## Finding the biaxial strain in the (111) plane at which Li3ClO (Pm-3m) reaches a target static permittivity

For Li3ClO (Pm-3m), a static permittivity of 16.16 is wanted, within 0.10. The biaxial strain in the (111) plane that gives it is found from PBEsol calculations in Quantum ESPRESSO 7.5. Only the settings 0, +0.75, +1.5 and +2.25 % are available for runs.

At 0 %, a first value of 15.27 is obtained.

Too low a value was returned by the first run. That run had been made at an extreme setting. For this reason the remaining candidates all lie on one side, and +1.5 % is taken next. The result is 16.54.

A straight line through the last two results points to about +1.05 %. The closest available setting, +0.75 %, gives 15.85.

The target of 16.16 is bracketed by +0.75 % and +1.5 %. These settings are neighbours, so nothing lies between them. Neither result is within the tolerance. +0.75 % gives the closest value, 15.85. The estimate from a straight line between the two is about +1.09 %.